I looked for the strain along [100] under uniaxial stress at which AgW2 (Fmmm) has a mean nearest-neighbour distance of 2.7318 Å, within 0.0005 Å. The runs used EAM in LAMMPS 22 Jul 2025. The calculations can only be done at -1.5, -0.75, 0, +0.75 and +1.5 %, so those are the values to pick from.

I started at 0 %. That gave 2.7288 Å. We are too low at this point. It is known that stretching a crystal usually moves its atoms apart. That points to +0.75 %, which gives 2.7315 Å. This lies within the tolerance of the target. The search took two runs.